For NaBiS2 (I4_1/amd) we set out to find the biaxial strain in the (001) plane at which its mean nearest-neighbour distance reaches 2.8103 Å, within 0.0006 Å, by calculation with PBEsol in GPAW. Our runs are restricted to 0, +1, +2 and +3 %, which means any answer must come from among these points.

Our starting point was 0 %, where the calculation gave 2.7988 Å. The value obtained so far was too low, and since stretching a crystal usually moves its atoms apart, the search moved to +2 %, which gave 2.8069 Å. Following a straight line through the previous two results, we expected to meet the target at about +2.8 %. The closest available setting, +3 %, gave 2.8107 Å. This lies within the tolerance, so the search ended here after three runs.

The table below lists all runs described so far, in the order in which they were made.

| strain (%) | mean nearest-neighbour distance (Å) |
|---|---|
| 0 | 2.7988 |
| 2 | 2.8069 |
| 3 | 2.8107 |